Finding the biaxial strain in the (0001) plane at which AlInBiP (R3m) reaches a target volume per atom

The question here is at which biaxial strain in the (0001) plane the volume per atom of AlInBiP (R3m) reaches 26.6 Å³, within 0.1 Å³, and we answer it with LDA calculations in CP2K 2026.2. We're limited here, because the only settings available for a run are -4.5, -3, -1.5 and 0 %.

Our opening run at 0 % yields 27.6 Å³.

The value so far is too high, and since stretching a crystal usually gives it more volume, the next setting to try is -3 %, which gives 26.4 Å³.

The results at -3 % and 0 % bracket the target. Running at -1.5 %, between the two, gives 27.0 Å³.

Neither neighbouring setting does the job. The result for -3 % and the one for -1.5 % bracket the target of 26.6 Å³, but both are outside the tolerance, so the search stops without a match. The nearer one is -3 %, at 26.4 Å³, and interpolating linearly between them puts the target at about -2.5 %.